# The band gap of films with (100) faces compared with a target value

Among 10 films with (100) faces, the question is which has a band gap of 0.55 eV, within 0.09 eV. To answer it, candidates are calculated in turn with HSE06 in the unnamed plane-wave code.

The table below lists the mean nearest-neighbour distance of each candidate, taken from earlier calculations.

```
candidate         crystal structure    film  mean nearest-neighbour distance (Å)
Ba2MgAs2(100)                Cmc2_1   6.8 Å                                2.850
Pb3O4(100)                     Pbam  10.2 Å                                2.197
Mg2SbN3(100)                 Cmc2_1  15.4 Å                                1.990
MgSn2Pb2Se5(100)               Imm2   8.3 Å                                2.714
LaZnPO(100)                  P4/nmm   6.0 Å                                2.322
Mg2InCuS4(100)                I-42m   8.4 Å                                2.386
Mg2ZnCdSe4(100)               I-42m  14.8 Å                                2.462
BaY2NiO5(100)                  Immm   3.7 Å                                2.169
Ba2ZrO4(100)                 I4/mmm   8.3 Å                                2.216
Sn2Te5(100)                    C2/m  11.7 Å                                2.837
```

For films with (100) faces, previous results suggest a simple guide: where the mean nearest-neighbour distance is larger, the band gap is mostly smaller. The candidates are picked with this in mind.

The first candidate is LaZnPO(100), with a band gap of 1.34 eV. That is too high, so the next candidate has a larger mean nearest-neighbour distance: Mg2ZnCdSe4(100), with 2.462 Å. It gives 1.49 eV. The rule of thumb fails for Mg2ZnCdSe4(100), whose result lies further from the target. Something besides the mean nearest-neighbour distance plays a part, and the search continues. Since the result lies above the target, we turn to a crystal with a larger mean nearest-neighbour distance. This is MgSn2Pb2Se5(100), at 2.714 Å, and it gives 1.51 eV. With MgSn2Pb2Se5(100) the value moved away from the target. The mean nearest-neighbour distance is a useful guide but not a complete one, so we continue. Since the result lies above the target, we turn to a crystal with a larger mean nearest-neighbour distance. This is Ba2MgAs2(100), at 2.850 Å, and it gives 0.57 eV. This crystal is the one that was looked for, so the search ends here.